Out of 8 crystals that contain oxygen we seek one whose transverse speed of sound is 2.592 km/s to within 0.030 km/s, computing the transverse speed of sound for one candidate at a time with CHGNet 0.3.0 in the chgnet package.

Known values of the mean atomic mass for the candidates are as follows.

<table>
<tr><th>candidate</th><th>structure</th><th>mean atomic mass (u)</th></tr>
<tr><td>Li2TiCoO4</td><td>C2/m</td><td>23.08</td></tr>
<tr><td>CaCdCo4O8</td><td>F-43m</td><td>36.87</td></tr>
<tr><td>MgZnCd2O4</td><td>R3m</td><td>47.31</td></tr>
<tr><td>Fe3AsO7</td><td>R3m</td><td>32.22</td></tr>
<tr><td>FeRuBi2O6</td><td>R3</td><td>67.09</td></tr>
<tr><td>ZnO</td><td>rock salt</td><td>40.69</td></tr>
<tr><td>MgTi2NiO6</td><td>R3</td><td>27.47</td></tr>
<tr><td>MgZn2O3</td><td>P3m1</td><td>33.84</td></tr>
</table>

For crystals that contain oxygen, earlier results suggest that the mean atomic mass and the transverse speed of sound mostly move in opposite directions. Candidates with a higher mean atomic mass are therefore expected to have a lower transverse speed of sound.

We start with CaCdCo4O8. Its transverse speed of sound comes out as 1.965 km/s.

Because the last result falls short of the target, Li2TiCoO4 is taken next for its lower mean atomic mass of 23.08 u. Its result is 2.602 km/s.

The deviation is within the tolerance. The crystal sought has therefore been found after two runs.